Calculations with LDA in SIESTA are used to track down the pressure at which the lattice parameter a of WMoTe2S2 (P-6m2) comes to 3.27 Å, allowing a margin of 0.01 Å. Runs are available at 0, 2, 4 and 6 GPa and at no other settings.

The search begins at 6 GPa, where the result is 3.25 Å. It is known that pressure usually shortens the lattice parameters. Since the value found so far is too low, the search shifts accordingly to 4 GPa, where the result is 3.27 Å. That is within the tolerance, so the search ends there, after two runs.